A minimum direct gap of 1.11 eV, within 0.10 eV, is sought among 10 crystals of space group Cm, calculating the candidates one by one with PBE in VASP. Before these calculations, the structures were relaxed with PBEsol. For all candidates, the mean atomic mass is known in advance:

| candidate | mean atomic mass (u) |
|---|---|
| Ge4SnTe5 | 104.72 |
| MgZnO2 | 30.42 |
| Si3Ge5 | 55.93 |
| Al6SbAs3P2 | 47.53 |
| Ga3AlAs4 | 66.98 |
| ScAl4InN6 | 29.31 |
| NaLi7O4 | 11.30 |
| TaNbAl2O8 | 37.98 |
| MgZnCdO3 | 41.68 |
| Ge6TeSe5 | 79.85 |

The choice is guided by earlier results for crystals of space group Cm, in which the minimum direct gap is mostly smaller where the mean atomic mass is higher. For Ge4SnTe5, the first candidate, the minimum direct gap comes out as 0.29 eV. This result is too low, so a crystal with a lower mean atomic mass is taken next: Ga3AlAs4, with a mean atomic mass of 66.98 u. It gives 0.69 eV. A linear estimate from the last two results places the target near a mean atomic mass of 27.35 u. The closest remaining candidate is ScAl4InN6 (29.31 u), which gives 2.98 eV. The last two results, joined by a straight line, point to a mean atomic mass of about 60.07 u. Of the remaining crystals, Si3Ge5, with 55.93 u, is closest and gives 0.60 eV. Drawn through the last two results, a straight line meets the target at a mean atomic mass of about 50.23 u. Nearest among those left is Al6SbAs3P2, at 47.53 u. It yields 1.10 eV. This is the crystal in question, and no further candidates need be examined.